Finding the strain along [010] under uniaxial stress that gives Zn3HgTe4 (Amm2) a chosen density

We want to know at which strain along [010] under uniaxial stress the density of Zn3HgTe4 (Amm2) reaches 6.241 g/cm³, within 0.004 g/cm³. We answer this with PET-MAD-S 1.6 calculations in UPET. Runs are available at -3, -2, -1 and 0 % and at no other settings.

At −2 %, the starting point, the calculation yields 6.292 g/cm³.
The value obtained so far is too high. Since stretching a crystal usually lowers its density, the next run uses −1 %, which gives 6.265 g/cm³.
A straight line through the last two runs reaches the target at about −0.1 %. The nearest available setting is 0 %, which gives 6.239 g/cm³.
The result is close enough to the target of 6.241 g/cm³, and no further runs are needed.